The question is at which pressure the volume per atom of Sn3Te2Se (P-3m1) reaches 28.9 Å³, within 0.2 Å³. Calculations with PET-OMAD-S in UPET answer it. Each run must use one of the settings 0, 2, 4 and 8 GPa.

The search starts at 0 GPa. The value there is 29.3 Å³. The value so far is too high. It is known that pressure lowers the volume per atom. The next setting is chosen on the side this points to. That setting is 4 GPa. It gives 27.3 Å³. The results at 0 GPa and 4 GPa bracket the target. A run at 2 GPa lies between them. Its value is 28.2 Å³. No available setting meets the target of 28.9 Å³. The two neighbouring settings 0 GPa and 2 GPa bracket it. Both results fall outside the tolerance. The nearest is 0 GPa, which gives 29.3 Å³. Linear interpolation puts the target near 0.7 GPa.